### Band gap of SiGe (zinc blende) as a function of thickness of a hydrogen-capped film with (110) faces

This entry tracks a search over thickness of a hydrogen-capped film with (110) faces for SiGe (zinc blende). The target is a band gap of 1.314 eV within 0.030 eV, and each run uses r2SCAN in GPAW. Of all possible settings, only 5.9, 7.9, 9.8 and 11.8 Å can be used in a run.

The search starts at 5.9 Å, which gives 1.778 eV.

With the starting run at the edge of the range and its value too high, all remaining candidates lie on one side. Result for 9.8 Å: 1.312 eV. This meets the tolerance. Search finished.